Picking a crystal by defect formation energy from among point defects in crystals that contain titanium

We have 11 point defects in crystals that contain titanium, and we want the one whose defect formation energy comes to 15.636 eV, give or take 0.500 eV. Each candidate gets its own SevenNet-l3i5 calculation in SevenNet.

From earlier calculations, we already know the outward shift of the neighbours of each candidate:

| candidate | crystal structure | defect | mean outward shift of neighbours (Å) |
|---|---|---|---|
| TiTaAl3Ag | Amm2 | Ta vacancy, cell of 35 atoms | 0.0 |
| TiAl2 | Cmmm | Ti vacancy, cell of 35 atoms | 0.0 |
| TiIrO4 | P-42_1m | Ti vacancy, cell of 23 atoms | 0.1 |
| SrTiO3 | Amm2 | Sr vacancy, cell of 39 atoms | 0.1 |
| Zr3TiO8 | I-42m | Zr vacancy (8-fold site), cell of 23 atoms | 0.2 |
| BaSr2Ti3O9 | P-3m1 | Ti vacancy (site 1 of 2), cell of 29 atoms | 0.1 |
| TiCuW | P3m1 | W-on-Ti antisite, cell of 27 atoms | 0.0 |
| Ti2SnC | P6_3/mmc | Sn vacancy, cell of 31 atoms | 0.0 |
| HfTiPb2O6 | P4mm | Ti vacancy, cell of 39 atoms | −0.1 |
| ZrHfTiN3 | P3m1 | Ti vacancy, cell of 23 atoms | 0.1 |
| ScTiCo4 | F-43m | Co vacancy, cell of 23 atoms | 0.0 |

To choose the next candidate, we lean on earlier results for point defects in crystals that contain titanium, which show that those with a larger outward shift of the neighbours mostly have a higher defect formation energy.

Our first choice is the Sr vacancy in SrTiO3, and we get 8.205 eV.

This is below the target. The next crystal is the Zr vacancy in Zr3TiO8, whose outward shift of the neighbours of 0.2 Å is larger. It gives 15.492 eV.

That matches the target of 15.636 eV, and we can stop after two runs.